The aim was to find the biaxial strain in the (010) plane at which the mean nearest-neighbour distance of Ag2Te (P2_1/c) reached 2.7900 Å, within 0.0050 Å. This was determined by calculations with r2SCAN in VASP 6.6.1. Calculations could be carried out only at -4.5, -3, -1.5 and 0 %.

Starting at 0 %, the calculation returned 2.8641 Å.

The result up to this point was too high. Because stretching a crystal usually moves its atoms apart, the setting was changed to −3 %. This gave 2.7930 Å. With this value inside the tolerance, the search was complete after two runs.